Task: find the strain along [1-100] under uniaxial stress at which the volume per atom of Zn5Cd3S8 (P3m1) reaches 21.63 Å³, within 0.01 Å³. Calculations with Stillinger-Weber in LAMMPS. Runs are available only at 0, +1, +2 and +3 %.

The first calculation, at +3 %, gives 21.80 Å³. Value so far is too high. Since stretching a crystal usually gives it more volume, the next setting is +2 %, which gives 21.72 Å³. Estimate by straight line: +0.9 %. Next run at +1 %: 21.63 Å³. This is within the tolerance around the target of 21.63 Å³, so the search ends here after three runs.